For ScSb (rock salt), the goal is a mean nearest-neighbour distance of 2.834 Å within 0.003 Å, and LDA calculations in Quantum ESPRESSO 7.5 are used to find the pressure that achieves it. Only the settings 0, 1.5, 3 and 6 GPa were available for the calculations, and any answer must be drawn from them.

The first run, at 6 GPa, gives 2.806 Å. The value so far was too low. Because pressure usually brings the atoms closer together, the next run used 1.5 GPa, which gave 2.852 Å. Drawing a straight line through the last two results places the target near 3.3 GPa. The run at 3 GPa, the nearest possible setting, gives 2.836 Å. This lies within the tolerance, so the search ends here.

The following table summarizes each of the runs described above, listed in the order they were made.

| pressure (GPa) | mean nearest-neighbour distance (Å) |
|---|---|
| 6 | 2.806 |
| 1.5 | 2.852 |
| 3 | 2.836 |